The mean nearest-neighbour distance of Nb2MoCN2 (P-6m2) as a function of thickness of a film with (11-20) faces

Using PBE in Quantum ESPRESSO, we search for the thickness of a film with (11-20) faces that gives Nb2MoCN2 (P-6m2) a mean nearest-neighbour distance of 2.0950 Å, within a tolerance of 0.0020 Å. Only the settings 4.4, 5.9, 7.4 and 8.9 Å can actually be computed here.

At 4.4 Å, the first result is 2.0877 Å. We started at the edge of the range and landed too low. From here the search can only go one way, so we try 5.9 Å. This gives 2.0960 Å. That meets the target, so we stop after two runs.